For TaP (I4_1md), the strain along [001] under uniaxial stress is varied until the uniaxial stress reaches -2.5 GPa within 0.5 GPa, with each run calculated by r2SCAN in the unnamed plane-wave code. The choice is limited to -2, -1, +1 and +2 %, because runs were possible only at these settings.

We start at -2 %, which gives -5.1 GPa.

Up to this point the value was too low. It is known that more stretching needs more tensile stress, so the search moved to -1 % and obtained -2.3 GPa. The result lies close enough to -2.5 GPa to count as a match, and the search stopped here.